### Locating a target strain normal to the plane for Ti2CS (P6_3/mmc) by scanning the biaxial strain in the (0001) plane

We determine the biaxial strain in the (0001) plane at which the strain normal to the plane of Ti2CS (P6_3/mmc) reaches −0.6 % within 0.1 %, using PW91 calculations in VASP 6.6.1. Runs are available at -2, -1, +1 and +2 % and at no intermediate values.

Starting from −2 %, the result is 1.2 %. Physical reasoning sets the next step: a crystal that is stretched in a plane usually gets thinner across it. As the value is too high, the search continues at −1 % and obtains 0.6 %. From a straight line through the two latest results, the target lies near +1.0 %. We use +1 %, the closest setting, and obtain −0.6 %. This value is within the tolerance, and the search stops here after three runs.